Which of 9 films that contain aluminium has an ionisation energy of 4.850 eV, within 0.040 eV? Calculations with PBE+D4 in CP2K 2026.2 are run for one candidate at a time. The atomic positions and cell shapes had been optimised with PBEsol in advance. The starting point is the band gap of each candidate, taken from earlier calculations. The table lists them.

```
candidate,crystal structure,film,band gap (eV)
GaAl3N4(11-20),P3m1,6.3 Å,2.576
AlSb(110),zinc blende,17.4 Å,0.657
AlBiO3(11-20),R3c,8.0 Å,2.131
AlGa3Sb4(010),Cm,8.7 Å,0.615
AlGaPN(11-20),P3m1,5.3 Å,1.085
Al5As3P2(100),Imm2,7.9 Å,1.302
InAlN2(11-20),P3m1,8.3 Å,1.064
GaAlN2(11-20),P3m1,9.4 Å,2.369
Al2In3As4N(010),R3m,6.0 Å,0.447
```

For films that contain aluminium, those with a larger band gap have mostly shown a higher ionisation energy in earlier results. The choice of the next candidate follows this pattern.

The calculation begins with Al5As3P2(100) and yields 5.643 eV. The result is above the target. Moving to a smaller band gap leads to AlGa3Sb4(010), whose band gap is 0.615 eV. The calculation gives 4.567 eV. A linear estimate from the last two results places the target near a band gap of 0.796 eV. The closest remaining candidate is AlSb(110), at 0.657 eV. Its result is 4.920 eV. The search ends without a match. The results so far and the rule that guided the search put the band gap of the wanted crystal between 0.615 eV and 0.657 eV. None of the untried candidates falls in that range. The closest result was that of AlSb(110), at 4.920 eV.